### Crystals of space group P4/mmm: selection by mean nearest-neighbour distance

The task is to find, among 14 crystals of space group P4/mmm, one with a mean nearest-neighbour distance of 2.067 Å to within 0.030 Å. Candidates are calculated one by one with PW91 in GPAW 26.7.0.

The known mean atomic masses of the candidates are as follows.

| candidate | mean atomic mass (u) |
|---|---|
| TaGa | 125 |
| ScAlIn2O6 | 40 |
| Sb | 122 |
| YPbPS | 90 |
| HfAlC2 | 57 |
| Lu2ScAlO6 | 52 |
| TiNbC2 | 41 |
| ZrTaC2 | 74 |
| SrHfAl2O6 | 42 |
| VIr | 122 |
| Lu2Ga8Fe | 88 |
| TaWC2 | 97 |
| MnGa | 62 |
| HfWC2 | 97 |

For crystals of space group P4/mmm, earlier calculations indicate that the mean nearest-neighbour distance is mostly larger where the mean atomic mass is higher. The selection of candidates follows this trend.

1. Starting with MnGa, one obtains 2.651 Å.
2. The value lies above the target, so ScAlIn2O6, whose mean atomic mass of 40 u is lower, is calculated next, giving 2.052 Å.

This crystal meets the target within the tolerance and is the one sought, found after two runs.